## Tuning the minimum direct gap of ZrWO5 (I4mm) by pressure

Problem: for ZrWO5 (I4mm), which pressure brings the minimum direct gap to 1.363 eV within 0.010 eV? Each trial is an LDA calculation in GPAW 26.7.0. Runs are possible only at 0, 2.5, 5, 7.5 and 10 GPa.

The first run, at 2.5 GPa, gives 1.346 eV.

Too low. A single run does not tell the direction, so we try 5 GPa as well and get 1.395 eV. No setting meets the tolerance. The target 1.363 eV lies between the results for the neighbours 2.5 GPa and 5 GPa, but neither is close enough. The nearer is 2.5 GPa, with 1.346 eV, and a straight line between the two reaches 1.363 eV at about 3.4 GPa.